Which of the crystals of space group P6_3/mmc that contain antimony meets a target density

Among 16 crystals of space group P6_3/mmc that contain antimony, one with a density of 7.40 g/cm³ within 0.10 g/cm³ is the goal. We compute the density candidate by candidate with PBE in the unnamed plane-wave code.

Each candidate's mean atomic mass is known in advance, as the following table shows.

```
candidate	mean atomic mass (u)
NiSbH	60
ZrSb3	114
RbGe2Sb3	99
PbSb3	143
Sb2As2C	81
Sb	122
SbSe	100
GaGeSb2	96
AlSbSe3	77
Mo3Sb	102
Sb3S	99
CsTaSb2	139
CuSb3	107
MoSb	109
PdSb3	118
SbC2	49
```

The search draws on a trend among crystals of space group P6_3/mmc that contain antimony: in earlier results, those with a higher mean atomic mass mostly show a higher density.

1. The first candidate is Sb3S, and its density is 6.55 g/cm³.
2. To raise the result, the next candidate is PdSb3, whose mean atomic mass of 118 u is higher. It gives 7.51 g/cm³.
3. A linear estimate calls for a mean atomic mass of about 116 u. The nearest candidate still untried is ZrSb3, at 114 u, and its result is 7.45 g/cm³.

This meets the target of 7.40 g/cm³, so this crystal is the one sought.